We look for a crystal among 10 films with (100) faces whose ionisation energy is 5.216 eV, to within 0.050 eV. Candidates are calculated one by one with r2SCAN in GPAW. The table below lists the band gap of each candidate, taken from earlier calculations.

<table>
<tr><th>candidate</th><th>crystal structure</th><th>film</th><th>band gap (eV)</th></tr>
<tr><td>AlInAsP(100)</td><td>Pmn2_1</td><td>10.2 Å</td><td>1.427</td></tr>
<tr><td>GaTlSe2(100)</td><td>I4/mcm</td><td>11.9 Å</td><td>1.012</td></tr>
<tr><td>NaAlSi(100)</td><td>P4/nmm</td><td>12.3 Å</td><td>0.167</td></tr>
<tr><td>ZrSeO(100)</td><td>P4/nmm</td><td>5.5 Å</td><td>1.150</td></tr>
<tr><td>In5Sb3P2(100)</td><td>Imm2</td><td>4.4 Å</td><td>1.636</td></tr>
<tr><td>Au4IN(100)</td><td>I-4m2</td><td>7.2 Å</td><td>0.966</td></tr>
<tr><td>ZnCd2SeS2(100)</td><td>I-4m2</td><td>8.1 Å</td><td>1.923</td></tr>
<tr><td>In3SbAsP(100)</td><td>Imm2</td><td>8.9 Å</td><td>0.938</td></tr>
<tr><td>AlIn2As3(100)</td><td>I-4m2</td><td>6.3 Å</td><td>0.615</td></tr>
<tr><td>SiSn(100)</td><td>Imm2</td><td>8.4 Å, H-capped</td><td>1.327</td></tr>
</table>

The choice is guided by what earlier results show for films with (100) faces: where the band gap is larger, the ionisation energy is mostly higher as well.

For the first candidate, SiSn(100), the ionisation energy comes out as 4.670 eV.

The value lies below the target. The next candidate, In5Sb3P2(100), has a larger band gap of 1.636 eV and yields 5.226 eV.

The target of 5.216 eV is met by In5Sb3P2(100), at 5.226 eV, after two runs.